**Target maximum zone-centre phonon frequency without LO shift among crystals of two elements**

I look among 9 crystals of two elements for one with a maximum zone-centre phonon frequency without LO shift of 254.86 cm⁻¹ within 30.00 cm⁻¹, calculating each candidate in turn with PET-OMat-S+D3(BJ) in UPET 0.3.1.

The table gives the volume per atom of each candidate, taken from earlier calculations.

```
candidate  structure  volume per atom (Å³)
Fe2Si3         P-4c2                 11.63
BaSe       rock salt                 36.08
CaH2        fluorite                 12.81
SiS2          P3_121                 20.76
Sb2S3           R-3m                 23.86
As2Te3          C2/m                 27.55
SnSe2      CdI2 type                 25.72
Al2O3           C2/m                  9.47
Bi3Sb5           R3m                 32.13
```

Earlier results for crystals of two elements show that those with a larger volume per atom mostly have a lower maximum zone-centre phonon frequency without LO shift. I used this to choose among the candidates.

My first calculation is for CaH2 and gives 987.06 cm⁻¹. Too high, so next comes Bi3Sb5 with a larger volume per atom of 32.13 Å³, giving 144.23 cm⁻¹. A linear estimate from the last two results points to a volume per atom near 29.59 Å³. The closest remaining candidate is As2Te3, at 27.55 Å³, which gives 197.75 cm⁻¹. Drawing a straight line through the last two results, I expect the target at a volume per atom of about 22.66 Å³. Sb2S3, with 23.86 Å³, is nearest and gives 283.90 cm⁻¹. With this result, the search is complete. This is the crystal I was after.